We want the biaxial strain in the (001) plane that brings the volume per atom of In2Ge2O7 (C2/m) to 13.19 Å³. A deviation of up to 0.01 Å³ is accepted. The runs use PBEsol, in the unnamed code. We can only run the calculations at 0, +0.5, +1 and +1.5 %.

We start at 0 %. The result is 13.01 Å³. So far the value is too low. Since stretching a crystal usually gives it more volume, the search moves to +1 %. The result is 13.13 Å³. A straight line through the last two runs reaches the target at about +1.50 %. The nearest setting available is +1.5 %. It gives 13.19 Å³. This is within the tolerance, so the search ends.